Which of the crystals that contain cadmium reaches the wanted band gap?

Which of 10 crystals that contain cadmium has a band gap of 3.625 eV, within 0.100 eV? We calculate the band gap one candidate at a time with PBE+U in Quantum ESPRESSO. The crystal structures come from an earlier relaxation with PBEsol. Each candidate comes with a known mean atomic mass, listed below.

| candidate | structure | mean atomic mass (u) |
|---|---|---|
| CdTiO3 | Imma | 41.7 |
| CdTiO3 | R3c | 41.7 |
| Mg4CdSnO6 | P-3m1 | 35.4 |
| ZnCdHgS3 | P3m1 | 79.1 |
| ZnCdO2 | P-4m2 | 52.4 |
| MnCdTe2 | P3m1 | 105.6 |
| CdTiO3 | R-3 | 41.7 |
| MgAl4CdO8 | F-43m | 26.6 |
| MgZn2CdO4 | I-42m | 41.4 |
| CdTiO3 | Pnma | 41.7 |

The search relies on earlier results for crystals that contain cadmium, in which a higher mean atomic mass mostly comes with a smaller band gap.

For ZnCdHgS3, the first candidate, we get 0.546 eV.

Too low. We therefore turn to MgAl4CdO8, whose mean atomic mass is lower at 26.6 u, and obtain 3.646 eV.

The search ends with MgAl4CdO8, which gives 3.646 eV and meets the target.